## Screening crystals that contain molybdenum by Fermi velocity

Among 14 crystals that contain molybdenum, the aim was a Fermi velocity of 4.788 ×10⁵ m/s to within 0.200 ×10⁵ m/s. Each candidate was calculated in turn with LDA in ABINIT. The geometries used here came from an earlier relaxation with PBE.

For guidance, the mean atomic mass was already available for every candidate, as listed.

```
candidate     structure  mean atomic mass (u)
AlMo               Cmmm                 61.47
CoMoSi     half-Heusler                 60.99
NiMoSi     half-Heusler                 60.91
TiMoCN             P3m1                 42.46
TaWMo2          Heusler                139.17
NbMoN2            P-6m2                 54.22
MoN              I4/mmm                 54.98
MoSiC2             P3m1                 37.01
NbWMo2          Heusler                117.16
RuWMo2          Heusler                119.20
PtMoSi     half-Heusler                106.37
IrMoSi     half-Heusler                105.42
TaMo2         CdI2 type                124.28
NbW2Mo             Imm2                139.13
```

For crystals that contain molybdenum, a higher mean atomic mass had mostly come with a higher Fermi velocity in earlier results, so the search followed that trend. The first candidate was NbMoN2, with a Fermi velocity of 3.819 ×10⁵ m/s. This was too low, so the next candidate had a higher mean atomic mass: AlMo, at 61.47 u. It gave 6.159 ×10⁵ m/s. From a straight line through the two latest results, the target lay near a mean atomic mass of 57.22 u. We took MoN, at 54.98 u, and obtained 4.701 ×10⁵ m/s. This was the crystal being looked for, and the search ended there.